Crystals that contain fluorine: a search on minimum direct gap

Which of 11 crystals that contain fluorine gives a minimum direct gap of 7.32 eV? We accept results within 0.20 eV. Calculations use PBE+D4 in CP2K, one candidate at a time. We list the mean atomic mass of each candidate, which is already known.

| candidate | structure | mean atomic mass (u) |
|---|---|---|
| KF | rock salt | 29.0 |
| CsNaF2 | R-3m | 48.5 |
| CaF2 | rutile | 26.0 |
| SrZnNF | P4/nmm | 46.5 |
| K4LiInF8 | C2/m | 30.7 |
| CaF2 | Pmc2_1 | 26.0 |
| SrZnAsF | P4/nmm | 61.7 |
| CsCdF3 | cubic perovskite | 60.5 |
| KNaF2 | R-3m | 25.0 |
| CsSrF3 | cubic perovskite | 55.5 |
| KMgF3 | cubic perovskite | 24.1 |

Among crystals that contain fluorine, a higher mean atomic mass mostly goes with a smaller minimum direct gap. This comes from earlier results. It helps us pick the next candidate.

The first candidate is SrZnAsF. Its minimum direct gap comes out as 0.72 eV. Below target. The next choice is KMgF3, with a lower mean atomic mass of 24.1 u. Its result is 7.20 eV. Result: KMgF3 gives 7.20 eV, which meets the target.